## Searching crystals that contain cobalt for a given mean nearest-neighbour distance

Which of these 11 crystals that contain cobalt has a mean nearest-neighbour distance of 2.49 Å, within 0.02 Å? The mean nearest-neighbour distance is calculated with PET-OMat-S in UPET, one candidate at a time. For every candidate, the mean atomic mass is known in advance. Here it is:

| candidate | mean atomic mass (u) |
|---|---|
| CoCuGe2 (Pmn2_1) | 66.93 |
| ErCo3B2 (P6/mmm) | 60.95 |
| MnFeCo3Pt3 (Pmmm) | 109.10 |
| Co3PdSi4 (R3) | 49.44 |
| Mn4FeCo4Ni4Cu3 (I4mm) | 58.55 |
| FeCo2Ni (P4/mmm) | 58.10 |
| TiTaAl3Co (Amm2) | 61.45 |
| Fe2CoNi2Pt5 (P4mm) | 126.34 |
| CrFeCoSi (F-43m) | 48.71 |
| Co2B (I4/mcm) | 42.89 |
| Co2Rh (C2/m) | 73.59 |

As a guide, earlier results show that crystals that contain cobalt with a higher mean atomic mass mostly have a larger mean nearest-neighbour distance.

A first calculation for MnFeCo3Pt3 yields a mean nearest-neighbour distance of 2.58 Å.

That is too high, so the next candidate has a lower mean atomic mass: Co2Rh, with 73.59 u. It gives 2.50 Å.

This crystal is within the tolerance, and the search is complete.